Which of these 12 crystals that contain sulfur has a Debye temperature of 206 K, within 6 K? We'll check them one by one, using PET-OMat-S in UPET. We don't have to calculate the mean atomic mass. It's already known for every candidate:

```
candidate	mean atomic mass (u)
Ag4TeSe3S2 (Cm)	86.01
TiSnS4 (Imma)	49.14
BeAg2SnS4 (I-4)	58.96
Cd3HgSeS3 (P3m1)	89.12
Sn3PbSe3S (P4/mmm)	104.04
HfVS4 (Pc)	59.61
VPdTe2S2 (P2/m)	79.45
ScMnS2 (P4/mmm)	41.00
AlS (rock salt)	29.52
Sn2Pb3Se2S3 (C2/m)	111.31
GaAgHg2Se2S2 (Fmm2)	100.10
Be4CdTeS4 (R3m)	40.43
```

Earlier results on crystals that contain sulfur tell us something. Mean atomic masses and Debye temperatures mostly move in opposite directions there. A higher mean atomic mass points to a lower Debye temperature. That guides the search. First candidate: ScMnS2. Result: 425 K. That's above the target. We go for a higher mean atomic mass: Sn2Pb3Se2S3, with 111.31 u. Result: 209 K. This crystal fits. The search ends here.